Among 8 crystals of three elements, we look for one whose band gap comes to 2.9 eV, with a tolerance of 0.1 eV. We compute the band gap candidate by candidate, using PBE+D3(BJ)-ATM in the unnamed code.

The table below lists the mean nearest-neighbour distance for each candidate, taken from earlier calculations.

| candidate | mean nearest-neighbour distance (Å) |
|---|---|
| NaLiTe2 (P3m1) | 2.946 |
| Cu6PtIr3 (P-6m2) | 2.573 |
| ZrHfO4 (P4/mmm) | 2.199 |
| NaNbO3 (R3c) | 1.993 |
| GaAlSb2 (P-4m2) | 2.661 |
| Sc3InN4 (P-6m2) | 2.144 |
| W2Te3Se (P3m1) | 2.666 |
| GaPO4 (I-4) | 1.598 |

To choose the next candidate, I rely on earlier results for crystals of three elements: those with a larger mean nearest-neighbour distance mostly have a smaller band gap.

We start with GaPO4, whose band gap comes out at 4.7 eV.

This is above the target, so we pick a crystal with a larger mean nearest-neighbour distance next: NaNbO3, with a mean nearest-neighbour distance of 1.993 Å. It gives 2.9 eV.

That is close enough to 2.9 eV, and the search ends with this crystal.